## Matching a target lattice parameter a within crystals with the rock-salt structure

Looking among 11 crystals with the rock-salt structure for a lattice parameter a of 4.299 Å within 0.070 Å. Lattice parameter a is calculated for one candidate at a time, with PBE+D3(BJ) in the unnamed plane-wave code. The candidates, with mean atomic mass as already known:

| candidate | mean atomic mass (u) |
|---|---|
| ZrC | 51.62 |
| SnSe | 98.84 |
| FeO | 35.92 |
| HfC | 95.25 |
| TaN | 97.48 |
| LaS | 85.48 |
| ZrS | 61.64 |
| YAs | 81.91 |
| TiC | 29.94 |
| GaSb | 95.74 |
| YSb | 105.33 |

The choice is guided by earlier results for crystals with the rock-salt structure: where the mean atomic mass is higher, the lattice parameter a is mostly larger.

Run 1 is TaN, with lattice parameter a at 4.385 Å.

The result is too high, so HfC follows, its mean atomic mass lower at 95.25 u. Result 4.620 Å.

With HfC the result moved away from the target. So mean atomic mass is not all that counts, and the search continues. To bring the result down, YAs was tried, having a lower mean atomic mass of 81.91 u. It gives 5.756 Å.

Contrary to the guide, YAs is further off. Mean atomic mass alone does not set the result. Continuing. To bring the result down, FeO was tried, having a lower mean atomic mass of 35.92 u. It gives 4.283 Å.

This crystal meets the target of 4.299 Å within tolerance. Search ends.